# Selecting one of the crystals that contain hafnium by its longitudinal speed of sound

We want a crystal among 10 crystals that contain hafnium whose longitudinal speed of sound is 6.704 km/s to within 0.090 km/s. Each candidate is calculated separately with PET-MAD-S 1.6 in UPET 0.3.1.

The candidates and their known mean atomic masses:

```
candidate      structure  mean atomic mass (u)
ZrHf3Si4C8            Cm                  52.2
Hf4Ta3C7            C2/m                  95.8
HfTi5CN5              Cm                  41.7
Zr3Hf2TiN6            Cm                  63.5
Hf2NbMoN4          P-6m2                  75.2
Zr4HfCN4             R3m                  61.1
Hf3Mo3CN5           P2/m                  75.4
HfPtSi      half-Heusler                 133.9
Sr2HfSe4          I4/mmm                  95.7
HfTiB2            Pmc2_1                  62.0
```

In earlier results on crystals that contain hafnium, the longitudinal speed of sound was mostly lower for those with a higher mean atomic mass. This trend guides the choice. The first calculation, for Hf3Mo3CN5, gives a longitudinal speed of sound of 5.645 km/s. The last result is below the target, so ZrHf3Si4C8 follows, whose mean atomic mass of 52.2 u is lower. It yields 6.091 km/s. Since the value falls short of the target, we pick HfTi5CN5, with a lower mean atomic mass of 41.7 u. Its result is 8.163 km/s. The search ends without a match. Based on the results so far and the rule guiding the search, the wanted crystal should have a mean atomic mass between 41.7 u and 52.2 u, but none of the untried candidates falls in that range. The closest result was that of ZrHf3Si4C8, at 6.091 km/s.